This page records a search for the pressure that gives TiMoSnC (Pmm2) a volume per atom of 17.088 Å³, within 0.050 Å³. All runs were made with PBEsol in VASP 6.6.1. Only the settings 0, 1.5, 3 and 6 GPa can be used for the runs.

A starting run at 0 GPa yields 17.329 Å³. It is known that pressure lowers the volume per atom. With the current value too high, the search was therefore moved to 1.5 GPa, which gave 17.053 Å³. With 17.053 Å³ at 1.5 GPa, the target is reached. The search took two runs. About 1.31 GPa is obtained by interpolation as the setting for exactly 17.088 Å³.